### Which share of Hg replaced by Zn gives HgTe (zinc blende) the desired density

We ask at which share of Hg replaced by Zn the density of HgTe (zinc blende) reaches 5.6 g/cm³, within 0.1 g/cm³. Stillinger-Weber calculations in LAMMPS answer this. Calculations are available only at 0, 25, 50, 75 and 100 %.

We start at 25 %. This gives 7.6 g/cm³. The value lies above the target. A second run, at 75 %, gives 6.4 g/cm³ and shows the direction. This moves toward the target but falls short. At 100 %, further on, the result is 5.6 g/cm³. It matches the target of 5.6 g/cm³ within the tolerance. No further runs are needed.

The table below lists all runs in the order in which they were made.

| share replaced (%) | density (g/cm³) |
|---|---|
| 25 | 7.6 |
| 75 | 6.4 |
| 100 | 5.6 |